**Selecting among crystals with the rock-salt structure by lattice parameter a**

Which of 12 crystals with the rock-salt structure reaches a lattice parameter a of 5.717 Å, to within 0.070 Å? Candidates are calculated in turn with revTPSS in VASP. The mean atomic mass of each candidate is already known and listed below.

```
candidate  mean atomic mass (u)
SnSe                         99
AlSb                         74
LaO                          77
RbBr                         83
BaO                          77
SnAs                         97
AlAs                         51
SiC                          20
PbSe                        143
ScN                          29
ZrN                          53
SnTe                        123
```

Earlier results show a trend among crystals with the rock-salt structure: the mean atomic mass and the lattice parameter a mostly rise together, so a higher mean atomic mass points to a larger lattice parameter a. The candidates are chosen accordingly.

1. For ZrN, the first candidate, the result is 4.583 Å.
2. The next candidate, SnSe, has a higher mean atomic mass of 99 u, chosen because the last result was too low. Its result is 5.989 Å.
3. With the result above the target, the search moves to a lower mean atomic mass and takes RbBr (83 u), which gives 7.006 Å.
4. With RbBr, the result moved the wrong way, a sign that the mean atomic mass does not determine everything. The search proceeds nonetheless. A value that is too high calls for a lower mean atomic mass, so AlSb, whose mean atomic mass is 74 u, is calculated next, giving 5.691 Å.

This is the crystal sought, and the search ends.